The task is to find the pressure at which HfSi3Ge2C2 (P3m1) has a lattice parameter c of 13.90 Å, to within 0.02 Å. Calculations with PBE, run in GPAW 26.7.0, are used for this. The setting can take only the values 0, 4, 8, 12 and 16 GPa, and each run uses one of these.

We begin at 0 GPa, which yields 14.15 Å.

The value so far is too high. Since pressure usually shortens the lattice parameters, the next setting is 8 GPa, which gives 13.97 Å.

A straight line through the last two points puts the target near 11.1 GPa. We run at 12 GPa, the nearest available setting, and obtain 13.90 Å.

This meets the target of 13.90 Å within the tolerance. The search is complete.